## Screening crystals of space group R3m for a given effective hole mass

I search 9 crystals of space group R3m for an effective hole mass of 0.23 mₑ ± 0.02 mₑ, calculating one candidate after another with mBJ in VASP. The crystal structures were relaxed beforehand with r2SCAN.

Known band gaps from earlier calculations, one per candidate:

```
candidate  band gap (eV)
CdZnS2              2.85
Al2PN               0.39
InAlSb2             1.00
RbGeI3              1.14
ZrSiC2              1.54
KGeI3               1.29
NaGeI3              1.39
InCdAsS             1.20
Zn2HgS3             1.92
```

Guide for the choice: in earlier results for crystals of space group R3m, crystals with a larger band gap have mostly had a larger effective hole mass.

The first candidate is RbGeI3, and its effective hole mass comes out as 0.16 mₑ. That is too low, so I turn to a crystal with a larger band gap: KGeI3, at 1.29 eV. It gives 0.20 mₑ. The linear estimate from the last two runs is a band gap near 1.40 eV. The closest remaining candidate is NaGeI3, at 1.39 eV. It gives 0.23 mₑ. This is the crystal I was looking for, so the search ends here.